The question is at which biaxial strain in the (001) plane the density of Ti3CN2 (C2/m) reaches 5.458 g/cm³, within 0.020 g/cm³, and PBEsol calculations in VASP 6.6.1 are used to find it. Keep in mind that the available settings are limited to -3, -2, -1 and 0 %.

At 0 %, the first result is 5.353 g/cm³. At this point the result is too low. We know that stretching a crystal usually lowers its density, so the search moves to −1 %, and that run gives 5.428 g/cm³. Continuing in the same direction to −2 %, since the previous step did not go far enough, gives 5.505 g/cm³. Both −2 % and −1 % were run, and the target of 5.458 g/cm³ sits between their results, but neither is close enough to count. Of the two, −1 % is closer at 5.428 g/cm³. Drawing a straight line between the two results gives an estimate of about −1.4 %.